# Thickness of a hydrogen-capped film with (110) faces that gives Si (diamond) the wanted minimum direct gap

The workflow varies the thickness of a hydrogen-capped film with (110) faces for Si (diamond). It stops when the calculated minimum direct gap is within 0.06 eV of 1.19 eV. All runs use revTPSS in VASP 6.6.1. The calculations start from structures that had already been relaxed with PBEsol. Only the settings 3.8, 5.8, 7.7 and 9.6 Å are available for runs.

A first calculation is made at 3.8 Å. It returns 2.21 eV. The first run used the setting at one end of the range, and its value is too high. Only settings on one side of it remain. The next run uses 5.8 Å. It gives 1.51 eV. The direction was right, but the step was too small. A run at 9.6 Å, further along, follows. The result is 1.03 eV. The results at 5.8 Å and 9.6 Å bracket the target. The next run therefore uses 7.7 Å, which lies between them. It gives 1.20 eV. The target of 1.19 eV is reached within the tolerance. The search stops after four runs.